Searching over the strain along [010] under uniaxial stress for a target uniaxial stress in HfGe3O8 (Immm)

In this example we ask at which strain along [010] under uniaxial stress the uniaxial stress of HfGe3O8 (Immm) reaches 3.8 GPa, within 0.5 GPa. We answer the question with calculations using PET-MAD-S 1.6 in UPET. It should be kept in mind that runs are possible at -1.5, -0.75, +0.75 and +1.5 % and at no other settings.

At -1.5 %, the calculated value is -5.7 GPa. Our result is too low, and we use what is known to decide the next step. As more stretching needs more tensile stress, the appropriate setting is +0.75 %. With it we obtain 2.8 GPa. The last step went in the right direction but not far enough, so we go further, to +1.5 %. This gives 5.3 GPa. This search finds no suitable setting. The target of 3.8 GPa lies between the results of the neighbouring settings +0.75 % and +1.5 %, and both are outside the tolerance. The result of +0.75 %, 2.8 GPa, is the closer one. If we draw a straight line between the two results, it reaches the target at about +1.05 %.